Which of the crystals of three elements has the wanted volume per atom?

The task: find, among 12 crystals of three elements, a crystal whose volume per atom is 11.03 Å³, within 0.80 Å³. Each candidate gets its own PET-MAD-S 1.6+D3(BJ) calculation in UPET.

We already know the mean atomic mass of every candidate, as the table shows.

| candidate | structure | mean atomic mass (u) |
|---|---|---|
| Ru4Si3Ge | R3 | 70 |
| Sb8Se5S7 | Pm | 80 |
| Zr3HfO8 | Cmmm | 48 |
| Sc3InN4 | Cmmm | 38 |
| InAlSb2 | P-4m2 | 96 |
| MoTeSe | R3m | 101 |
| Cd3Te2S | Cm | 104 |
| Al3InN4 | Pm | 31 |
| CdHg4Se5 | R3m | 131 |
| In3As2P | P3m1 | 88 |
| MgZnBr4 | P2/m | 68 |
| BaTiO3 | P4mm | 47 |

For crystals of three elements, earlier results link a higher mean atomic mass to a larger volume per atom in most cases. We let this steer the search.

1. First we calculate Ru4Si3Ge, which gives a volume per atom of 13.16 Å³.
2. The value is too high. Next comes MgZnBr4, whose mean atomic mass of 68 u is lower, and it gives 25.57 Å³.
3. MgZnBr4 goes the wrong way. The rule of thumb fails here, and other factors besides the mean atomic mass matter. Since the value lies above the target, we move to a lower mean atomic mass and take Al3InN4, at 31 u. It yields 11.49 Å³.

The result lies within the tolerance of the target, which makes this the crystal we seek.